Candidates among films that contain oxygen for a set ionisation energy

The target is an ionisation energy of 7.217 eV with a tolerance of 0.100 eV, among 11 films that contain oxygen. Calculations use PBE in VASP, one candidate at a time.

Known mean nearest-neighbour distances from earlier calculations, one per candidate:

```
candidate      crystal structure                    film  mean nearest-neighbour distance (Å)
ZrO2(100)                 Pca2_1                  13.3 Å                                 2.03
SiO2(001)               P4_12_12                   8.9 Å                                 1.60
Tl6TeO6(0001)                R-3                   3.7 Å                                 2.21
ScInO3(100)                 C2/m                   5.8 Å                                 2.07
YScO3(11-20)                P3m1                   7.1 Å                                 2.07
Cs2O(11-20)                 R-3m                   4.3 Å                                 2.67
ScGaO3(001)                 C2/m                   5.9 Å                                 1.88
In2Si2O7(110)               C2/m                  10.5 Å                                 1.74
Pb2O3(010)                P2_1/c                   8.6 Å                                 2.17
BaHgO2(11-20)               R-3m                   8.4 Å                                 2.14
Si7S12O2(110)                  –  14 Å, O at the surface                                 2.03
```

The choice follows a trend from earlier results for films that contain oxygen: where the mean nearest-neighbour distance is larger, the ionisation energy is mostly lower. Tl6TeO6(0001) is calculated first and gives 5.246 eV. The last result is below the target, so ScGaO3(001) follows, whose mean nearest-neighbour distance of 1.88 Å is smaller. It yields 6.578 eV. A straight line through the two latest results reaches the target at a mean nearest-neighbour distance near 1.72 Å. In2Si2O7(110) has the closest mean nearest-neighbour distance of the remaining crystals, 1.74 Å, and yields 7.241 eV. This is the crystal the search was looking for. It took three runs.